Among 12 crystals that contain bismuth, the search looks for one with an effective electron mass of 0.356 mₑ (within 0.050 mₑ). Each candidate is calculated separately with PBE in Quantum ESPRESSO.

Listed below is the band gap for each candidate, known from calculations carried out earlier.

| candidate | structure | band gap (eV) |
|---|---|---|
| AlBiO3 | R-3c | 2.5 |
| NbBiO5 | Cc | 0.7 |
| Ba4Zn2Bi2AsP | Cm | 0.4 |
| GaBi3O6 | R3 | 2.2 |
| NaBiI2F2 | P4mm | 1.5 |
| YBiTeO2 | I4mm | 0.7 |
| CuBiO2 | P3m1 | 0.9 |
| Li3Bi | Fm-3m | 0.4 |
| ScPb2BiO6 | Fm-3m | 1.8 |
| BiSbO4 | I4_1/a | 2.3 |
| AgMo2BiO8 | I-4 | 2.1 |
| BiSbTe2S | C2/m | 0.4 |

The choice of candidates is guided by earlier results for crystals that contain bismuth. In these, a larger band gap has mostly come with a larger effective electron mass. The first candidate is BiSbO4, and its effective electron mass comes out as 0.750 mₑ. The last result is too high, so a crystal with a smaller band gap is next: NaBiI2F2, whose band gap is 1.5 eV. It gives 0.318 mₑ. This crystal meets the target of 0.356 mₑ, which ends the search.